I search for the biaxial strain in the (0001) plane that brings the strain normal to the plane of Li2ZnCdP2 (R3m) to −0.465 % ± 0.090 %, calculating with PBEsol in VASP. I can run calculations only at the following settings: -2, -1, +1 and +2 %.

Starting at −2 %, I get 0.977 %. The value so far is too high. Since a crystal that is stretched in a plane usually gets thinner across it, I moved to −1 %, which gives 0.480 %. A straight line through the last two runs reaches the target at about +0.9 %. The nearest available setting is +1 %, which gives −0.466 %. It matches the target of −0.465 % within the tolerance. Search complete.